Which thickness of a film with (101) faces gives YB2C2 (P4/mbm) a mean nearest-neighbour distance of 1.6821 Å? The tolerance is 0.0010 Å. Runs with PBEsol in GPAW settle this. Each run must use one of the settings 5.8, 7.3, 8.8 and 10.2 Å.

A first calculation at 7.3 Å yields 1.6933 Å. This is too high. One run does not show which way to go. A second run at 10.2 Å gives 1.7078 Å. The value moved away from the target. A run at 5.8 Å, on the other side, is made next. Its result is 1.6826 Å. This value counts as a match for the target of 1.6821 Å. The search ends here.